**Which of the crystals that contain cadmium has the wanted mean nearest-neighbour distance?**

This search goes through 11 crystals that contain cadmium, calculating one mean nearest-neighbour distance at a time with PBEsol in VASP 6.6.1, until one comes within 0.0300 Å of 2.4261 Å.

Here are the candidates with their mean atomic mass, which is known in advance.

| candidate | mean atomic mass (u) |
|---|---|
| MgCdSe2 (R-3m) | 73.7 |
| Cd3Ag2Au3Pd4 (P-3m1) | 130.8 |
| CdCu2SnSe2S2 (C2) | 72.5 |
| Zn3CdS4 (P-43m) | 54.6 |
| Mg2Zn3Cd3O8 (Pm) | 44.4 |
| Na2CdSiS4 (I-42m) | 39.3 |
| MgZnCd2O4 (P4/mmm) | 47.3 |
| Cd2PF (R-3m) | 68.7 |
| Zn2CdHg3O6 (P3m1) | 78.4 |
| CdHg2S3 (Imm2) | 101.6 |
| CdZnS2 (P-6m2) | 60.5 |

For crystals that contain cadmium, a higher mean atomic mass has mostly gone together with a larger mean nearest-neighbour distance in earlier results, and this helps us decide which candidate to try.

For Na2CdSiS4, the first candidate, the calculated mean nearest-neighbour distance is 2.3322 Å. The value lies below the target. We therefore choose a crystal with a higher mean atomic mass, namely MgZnCd2O4 (47.3 u), which gives 2.2624 Å. Here the rule of thumb fails: the result for MgZnCd2O4 lies further from the target. Other things besides the mean atomic mass matter, and we go on. Since the result is below the target, we look for a higher mean atomic mass. Cd2PF, at 68.7 u, gives 2.6324 Å. From a linear estimate, a mean atomic mass of about 56.8 u should hit the target. Of the remaining crystals, Zn3CdS4 is closest at 54.6 u, and its result is 2.3550 Å. Drawing a straight line through the previous two points, the target should be near a mean atomic mass of 58.2 u. The nearest remaining candidate is CdZnS2, at 60.5 u, which gives 2.4243 Å. This result meets the tolerance, so this crystal is the one we wanted.